**Search over shear strain between [001] and [100] for the target mean nearest-neighbour distance of In4SbP2N (P-4m2)**

Target: a mean nearest-neighbour distance of 2.492 Å for In4SbP2N (P-4m2), tolerance 0.001 Å. Variable: shear strain between [001] and [100]. Calculations: PBE in VASP. Calculations can be carried out for 0, +2.25, +4.5 and +6.75 % only, and at no other setting.

A first calculation at 0 % returns 2.502 Å. First run at an extreme setting: value too high. Remaining settings are all on one side. Next run: +4.5 %, result 2.495 Å.

By a linear estimate, the target lies at about +6.4 %. Running at the nearest available setting, +6.75 %, gives 2.491 Å. The result meets the target of 2.492 Å within tolerance. The search ends after three runs.

The following table records each run described above, in the order performed.

| strain (%) | mean nearest-neighbour distance (Å) |
|---|---|
| 0 | 2.502 |
| 4.5 | 2.495 |
| 6.75 | 2.491 |